Among 13 films that contain silicon, one with an ionisation energy of 8.04 eV, within 0.10 eV, is sought. Calculations with PBEsol in SIESTA 5.4.2 are run one candidate at a time. We start from known values of the band gap. Earlier calculations give them for all candidates, as listed below.

```
candidate        crystal structure                               film  band gap (eV)
SiGeO4(010)                   Cmmm                             12.3 Å           2.23
Si2GeN4(010)                P2_1/m                              7.4 Å           0.99
Si3GeC2(100)                  Imm2                              8.0 Å           0.17
Si4Cl(111)                       –  13 Å, H-capped, Cl at the surface           0.76
Si4F(111)                        –   13 Å, H-capped, F at the surface           0.74
Si4H(111)                        –   13 Å, H-capped, H at the surface           0.90
Si3C(11-20)                    R3m                              3.4 Å           0.61
Si3N4(0001)                 P6_3/m                              5.9 Å           2.19
Al2Ga2SiO8(001)               C2/m                             22.4 Å           1.70
SiO2(001)                 P4_32_12                              8.8 Å           3.80
ZrSiSeO3(110)                    –             9 Å, Se at the surface           1.21
Si3Ge3SnC(010)                  Cm                              3.8 Å           0.65
Si9C(11-20)                    R3m                              3.7 Å           0.63
```

For films that contain silicon, earlier results link the band gap and the ionisation energy. A larger band gap mostly means a higher ionisation energy. The choice of candidates follows this rule.

The first candidate is SiGeO4(010). Its ionisation energy comes out at 7.83 eV.

The result is below the target. The next choice is SiO2(001), with a larger band gap of 3.80 eV. It gives 8.11 eV.

This crystal meets the target. The search took two runs.